**Selecting one of the crystals of space group Amm2 by its band gap**

This search goes through 13 crystals of space group Amm2 to find a band gap of 4.3 eV within 0.1 eV. The calculations use LDA in GPAW, one candidate at a time. Before these calculations, the structures were relaxed with PBE.

The mean atomic mass of each candidate is already known and is listed below.

\begin{tabular}{lr}
\hline
candidate & mean atomic mass (u) \\
\hline
Cs2Sn2Br3Cl3 & 84.9 \\
ZrGeO3 & 42.4 \\
Ti3Zn4W3 & 95.7 \\
Ba2NbBiO6 & 67.3 \\
Ba8Bi2AsP & 135.2 \\
CoAuC2 & 70.0 \\
HfGeO3 & 59.8 \\
Al12SbAsP10 & 34.6 \\
Li8SiGeO8 & 15.8 \\
Zn3AlPt3Sn & 115.9 \\
TiGeO3 & 33.7 \\
PbTiO3 & 60.6 \\
KMg2Zn2AsO3 & 37.9 \\
\hline
\end{tabular}

Earlier results are available for crystals of space group Amm2. They show that the band gap mostly falls as the mean atomic mass rises, so a higher mean atomic mass points to a smaller band gap. This guides the selection.

1. For Cs2Sn2Br3Cl3, the first candidate, the band gap is 1.0 eV.
2. This result is too low, so the next candidate should have a lower mean atomic mass. It is Li8SiGeO8, with a mean atomic mass of 15.8 u, and gives 4.4 eV.

The result agrees with the target of 4.3 eV within the tolerance. This crystal is the one looked for.